The aim here is a strain normal to the plane of -0.3 % for TaMoS4 (P-6m2), to within 0.1 %, by adjusting the biaxial strain in the (0001) plane. Each trial is a calculation with PBE+D3(BJ) in VASP 6.6.1. Only the following settings can be computed: -2, -1, +1 and +2 %.

We begin at -1 %, which gives 0.3 %.

With the current result too high, physics offers a clear hint: a crystal that is stretched in a plane usually gets thinner across it. Following that hint, the search moves to +1 %, which gives -0.2 %. With this, the target of -0.3 % is met within the tolerance, and no further runs are needed.